## How we set the density of TaVO5 (I4mm) by changing the pressure

We used SIESTA 5.4.2 with PBE to work out which pressure gave TaVO5 (I4mm) a density of 4.401 g/cm³, allowing 0.009 g/cm³ either way. Only the settings 0, 2, 4 and 6 GPa are admissible for the calculations.

We opened with a run at 2 GPa. It returned 4.340 g/cm³. Since pressure raises the density, and our value was too low, we went to 6 GPa next. It came out at 4.463 g/cm³. We drew a straight line through the last two points, which hit the target near 4.0 GPa. We ran at 4 GPa, the closest setting we had, and got 4.402 g/cm³. This was close enough to 4.401 g/cm³, so no further runs were needed.